## Locating the strain along [110] under uniaxial stress at which Pt (fcc) attains a given density

Using PBEsol in the unnamed plane-wave code, we determined the strain along [110] under uniaxial stress required for the density of Pt (fcc) to equal 21.68 g/cm³ within 0.01 g/cm³. Runs are available at -2.4, -1.6, -0.8 and 0 % and at no other settings.

An initial calculation at 0 % returned 21.54 g/cm³. It is known that stretching a crystal usually lowers its density. With the current value too low, the search moved to −0.8 %, where the result was 21.58 g/cm³. A linear estimate based on the last two runs places the target near −2.80 %. We therefore calculated at −2.4 %, the closest available setting, and obtained 21.68 g/cm³. With this value inside the tolerance, the search was concluded.